Finding a given estimated Vickers hardness among crystals that contain gallium

The question is which of 10 crystals that contain gallium has an estimated Vickers hardness of 3.7 GPa, within 0.1 GPa. The estimated Vickers hardness is calculated with PET-OMat-S in UPET, one candidate at a time. For each candidate the formation energy is already known from earlier calculations, and these values are collected in the following table.

```
candidate,structure,formation energy (eV/atom)
AlGaInSb3,Pmm2,-0.1207
Ga3InBSb5,R3m,0.0967
AlGa2As2N,Pm,-0.3043
Al6GaSb2As5,R3m,-0.3371
Ga7Sb3P4,R3m,-0.2239
AlGaIn6N8,P3m1,-0.2003
AlGa4As5,I-4,-0.3602
Al4Ga2Sb3As3,Pm,-0.2510
GaIn2Sb3,P3m1,-0.1047
Al4GaSb5,R3m,-0.1452
```

Among crystals that contain gallium, a higher formation energy has generally gone together with a lower estimated Vickers hardness in earlier results, which helps to decide which candidate to try.

Starting with Al4Ga2Sb3As3, the calculation gives 4.8 GPa.

As the result is too high, the search moves to a higher formation energy and takes AlGaIn6N8 (-0.2003 eV/atom), which comes out at 9.6 GPa.

The result for AlGaIn6N8 moved away from the target, against the rule of thumb, so the formation energy is clearly not all that counts. The search continues nonetheless. Since the result lies above the target, the next candidate should have a higher formation energy. The crystal Ga3InBSb5, with 0.0967 eV/atom, gives 3.7 GPa.

The result lies within the allowed deviation from the target, and this crystal ends the search.